The aim is to find, among 12 crystals of space group Pnma, one with a density of states near the Fermi level of 0.781 states/eV per atom to within 0.020 states/eV per atom. Candidates are calculated one after another using PBE in FLEUR. Structural relaxation preceded the calculations and was carried out with PBEsol.

Each candidate's mean atomic mass, known beforehand, is given in the following table.

| candidate | mean atomic mass (u) |
|---|---|
| WP | 107.41 |
| NbP | 61.94 |
| MoP | 63.46 |
| FeB | 33.33 |
| IrSi | 110.15 |
| PtGe | 133.86 |
| MnAs | 64.93 |
| MnB | 32.87 |
| CrP | 41.48 |
| YNi | 73.80 |
| TiSi | 37.98 |
| PtSi | 111.58 |

Among crystals of space group Pnma, a higher mean atomic mass has mostly gone with a lower density of states near the Fermi level in earlier results. The choice of candidate follows this.

For the first candidate, MoP, the density of states near the Fermi level comes out as 0.508 states/eV per atom.

Because the last result is too low, FeB is chosen next for its lower mean atomic mass, 33.33 u. It yields 0.769 states/eV per atom.

Since its value falls within the tolerance, this crystal is the one sought.